**Search over strain along [001] under uniaxial stress for a target Fermi velocity of SiPb2C (Pmm2)**

Goal: a Fermi velocity of 8.580 ×10⁵ m/s (tolerance 0.020 ×10⁵ m/s) for SiPb2C (Pmm2), by adjusting the strain along [001] under uniaxial stress. Method: rev-vdW-DF2 in VASP. Calculations can be carried out at -3.6, -2.4, -1.2 and 0 % and at no other setting.

The first run, at 0 %, gave 8.412 ×10⁵ m/s. I started at the end of the available range and got a value that was too low. That leaves only the settings on one side, and I continued with -1.2 %, which gave 8.573 ×10⁵ m/s. The result lies within the tolerance of the target, so no further runs are needed.